### Finding the biaxial strain in the (001) plane that gives Ti2N (I4_1/amd) the volume per atom we want

The question here is simple: which biaxial strain in the (001) plane gives Ti2N (I4_1/amd) a volume per atom of 11.97 Å³, to within 0.02 Å³? We answer it step by step with PBEsol calculations in CP2K 2026.2. Only the following settings are available for the runs: -2.4, -1.6, -0.8 and 0 %.

Starting at 0 %, we obtain 12.39 Å³. At the moment the value is too high. It helps to recall that stretching a crystal usually gives it more volume. Following this, we choose −0.8 %, and the result is 12.25 Å³. A straight line through the last two runs reaches the target at about −2.40 %. The nearest setting available is −2.4 %, which gives 11.97 Å³. That is close enough to the target of 11.97 Å³, and we can stop.